### Finding the thickness of a film with (010) faces that gives WSiGe (Pmmn) the mean nearest-neighbour distance we want

Which thickness of a film with (010) faces gives WSiGe (Pmmn) a mean nearest-neighbour distance of 2.561 Å, to within 0.002 Å? We find out by calculating with MACE-MPA-0 in MACE 0.3.16. The runs are limited to 4, 8.1, 12.1 and 16.1 Å, and nothing in between.

We begin with 8.1 Å, which gives 2.590 Å. We're above the target, but with a single run we can't tell which direction helps. So we run at 4 Å and get 2.561 Å. That falls inside the tolerance around the target, and we are done after two runs.